Which biaxial strain in its plane gives the wanted minimum direct gap for Hf3Se2S4 (single layer)

Target: a minimum direct gap of 2.213 eV for Hf3Se2S4 (single layer), within 0.030 eV. I vary the biaxial strain in its plane and calculate with GLLB-SC, using GPAW 26.7.0. I relaxed all crystal structures with r2SCAN before these calculations. Only -1.5, -0.75, 0, +0.75 and +1.5 % can be computed, so I stay with those.

First run, at −0.75 %: 1.960 eV. Below the target. To find the direction, I add a run at 0 %. It gives 2.095 eV. A linear estimate gives about +0.66 %. I take +0.75 %, the nearest setting, and get 2.226 eV. That is within the tolerance, so I stop here.